We search for the pressure that brings the volume per atom of Pd3Pt2Ge2Sn3 (P3m1) to 20.12 Å³ ± 0.09 Å³. All runs use MACE-MPA-0 in MACE. Only the settings 0, 2, 4 and 6 GPa can be used.

A first calculation at 4 GPa yields 19.85 Å³.

The current result is too low. It is known that pressure lowers the volume per atom. This points to 2 GPa, which gives 20.29 Å³. The results for 2 GPa and 4 GPa lie on either side of 20.12 Å³. The two settings are neighbours, and both results miss the tolerance. 2 GPa is the closest, with 20.29 Å³. A straight line between the results reaches the target at roughly 2.8 GPa.